Strain along [11-20] under uniaxial stress as a control on the volume per atom of NbS (NiAs type)

Calculations with r2SCAN+SOC in the unnamed code serve to locate the strain along [11-20] under uniaxial stress at which NbS (NiAs type) reaches a volume per atom of 15.531 Å³, within 0.006 Å³. Runs are possible at -2.25, -1.5, -0.75 and 0 % only, so the answer has to be one of these settings.

The first run, at -0.75 %, gives 15.569 Å³. So far the result is too high, and because stretching a crystal usually gives it more volume, the search moves to -2.25 %. There the calculation gives 15.492 Å³. According to a straight line through the two latest runs, the target should be met near -1.49 %. The nearest setting, -1.5 %, gives 15.530 Å³. That result lies close enough to 15.531 Å³, so no further run is needed.